The task was to identify which of 12 crystals of three elements has a density of 4.941 g/cm³ within 0.400 g/cm³. The density was computed successively for individual candidates with LDA in GPAW 26.7.0. The known values of the mean atomic mass for the candidates are given in the following table.

```
candidate         structure  mean atomic mass (u)
CaRu2As2             I4/mmm                 78.41
Pt2SiGe              Pmn2_1                122.72
MgHgS2                  R3m                 72.25
SrCuP              P6_3/mmc                 60.71
KNbS3                  Amm2                 45.64
Li2ClF               P4/mmm                 17.08
Zn5CdTe6               C222                100.41
Ga2IrRu             Heusler                108.18
TiNiSb         half-Heusler                 76.11
YAlRh3     cubic perovskite                 84.92
Co4CuAg3              P-6m2                 77.86
AlGa3Sb4              P-43m                 90.40
```

The choice of candidates was guided by earlier results for crystals of three elements, in which a higher mean atomic mass mostly goes with a higher density.

The search started with TiNiSb, whose density comes out as 7.739 g/cm³. As the result exceeds the target, we turned to a crystal with a lower mean atomic mass, namely SrCuP (60.71 u), which yields 5.157 g/cm³. With the tolerance met, this crystal is identified as the one sought.